In this exercise, the biaxial strain in the (0001) plane is varied until the density of Cd3TeS2 (P3m1) equals 5.57 g/cm³ within 0.01 g/cm³. The values are calculated with LDA using GPAW 26.7.0. Only the settings -3, -2, -1 and 0 % may be used for runs. Intermediate values are not accessible.

At 0 %, the initial run gives 5.53 g/cm³. We know from physics that stretching a crystal usually lowers its density. With the present value too low, the appropriate next setting is -2 %, and the calculation there gives 5.66 g/cm³. A linear estimate from the last two results places the target near -0.6 %. We therefore run at -1 %, the nearest setting available, and obtain 5.59 g/cm³. We conclude that the target of 5.57 g/cm³ cannot be met with the available settings. It falls between the results for -1 % and 0 %, neighbours in the list, and both miss the tolerance. The closest result, 5.59 g/cm³, belongs to -1 %. A linear fit between the two points reaches the target at about -0.7 %.